## Target volume per atom search across crystals of space group P4/mmm

We go through 14 crystals of space group P4/mmm one at a time, computing the volume per atom with HSE06 in the unnamed plane-wave code, until one lands within 0.10 Å³ of 14.37 Å³. We already have the mean atomic mass of each candidate, listed here:

| candidate | mean atomic mass (u) |
|---|---|
| TiAlAg2 | 72.6 |
| Al4Ni3Ru | 48.1 |
| Pt2B | 133.7 |
| Al2Ni3Cu | 48.9 |
| Nb3Co2Cu | 76.7 |
| Ti3Co2Cu | 54.2 |
| Al4Ni3Rh | 48.4 |
| Ti3Ru2W | 88.3 |
| NbAl5Ni4 | 46.3 |
| NiPt | 126.9 |
| Pd4SiGe | 87.7 |
| Ti2CoW | 84.6 |
| Ti5Ru3 | 67.8 |
| BaYFe2O5 | 46.4 |

Within crystals of space group P4/mmm, earlier results show that a higher mean atomic mass mostly means a larger volume per atom. The search relies on this rule for these crystals only. First candidate: Pd4SiGe. Its volume per atom comes out at 15.82 Å³. Above target, so a lower mean atomic mass is next: Ti3Co2Cu (54.2 u) gives 13.24 Å³. From the last two results, a straight line places the target at a mean atomic mass of about 68.9 u. Ti5Ru3, with 67.8 u, lies closest and yields 14.80 Å³. End of search: three runs give no match. Going by the rule and the results, the wanted crystal needs a mean atomic mass from 54.2 u to 67.8 u. The remaining candidates all lie outside that window, and Ti5Ru3 comes closest with 14.80 Å³.